Tuning the transverse strain of NbS (NiAs type) by strain along [1-100] under uniaxial stress

The aim was to find the strain along [1-100] under uniaxial stress at which the transverse strain of NbS (NiAs type) reached 0.52 %, within 0.10 %. This was done with r2SCAN calculations in GPAW 26.7.0. The calculations were restricted to the settings -3, -1.5, +1.5 and +3 %, and no other values were accessible.

The search began at +3 %, which gave -0.94 %.

The result up to this point had been too low. As a crystal that is stretched in one direction usually shrinks across it, +1.5 % lay on the side that should correct this, and it gave -0.47 %.

A linear estimate from the last two runs put the target at about -1.7 %, so the next run was made at the nearest available setting, -1.5 %. It gave 0.48 %.

This met the target: at -1.5 %, the result was 0.48 %.